This section asks which biaxial strain in the (001) plane gives ScHf2TaO8 (I-4) a band gap of 4.00 eV, within 0.01 eV, and answers it with rSCAN calculations in GPAW 26.7.0. The geometries come from an earlier relaxation with PBEsol. Calculations can be done at 0, +1, +2 and +3 % and at no other setting.

A first calculation at +2 % yields 4.07 eV.

This is too high, and one run does not show which way to go, so a second run is made at 0 %. It gives 4.18 eV.

A straight line through the last two runs reaches the target at about +3.3 %. The nearest setting available is +3 %, which gives 4.01 eV.

The result lies close enough to 4.00 eV, so the search stops after three runs.